Strain along [001] under uniaxial stress required for a target volume per atom in Sn (I4_1/amd)

Calculations with PET-MAD-S 1.6 in UPET were used to find the strain along [001] under uniaxial stress at which the volume per atom of Sn (I4_1/amd) came to 27.494 Å³, to within 0.020 Å³. Runs were available for -1, -0.5, 0, +0.5 and +1 %, and only for these.

The first run, at 0 %, gave 27.588 Å³. The result up to this point was too high, and stretching a crystal usually gives it more volume. The search accordingly moved to -1 %, where the value was 27.420 Å³. A straight line through the last two runs reached the target at about -0.56 %. The nearest available setting was -0.5 %, which gave 27.494 Å³. With this the target of 27.494 Å³ was met within the tolerance, and the search stopped.